This section determines which biaxial strain in the (0001) plane brings the maximum atomic spin moment of LiVF3 (R-3) to 1.93 μB within 0.01 μB, using PBEsol in Quantum ESPRESSO 7.5. Calculations are available only at -1, -0.5, 0, +0.5 and +1 %.

The search starts at −1 %, where the result is 1.84 μB. A value that is too low at the extreme setting of the range leaves only one direction open. The search continued with 0 % and obtained 1.88 μB. A linear estimate from the last two runs places the target near +1.25 %. The closest setting that can be used is +1 %, and it yields 1.93 μB. This lies within the tolerance, and the search ends after three runs.